The runs below seek the biaxial strain in the (001) plane at which MgNb2O6 (P4_2/mnm) has a minimum direct gap of 2.31 eV, within 0.01 eV. All of them were carried out with PBEsol in VASP. Calculations in this data set can be run only at -1.5, -1, -0.5 and 0 %, and no intermediate settings are available.

At 0 %, the starting point, the calculation yields 2.27 eV. The search began at one end of the settings, where the result turned out too low. Only one direction was left open after that, and the following run, at -0.5 %, gave 2.31 eV. The result falls within the tolerance around the target 2.31 eV, which ended the search after two runs.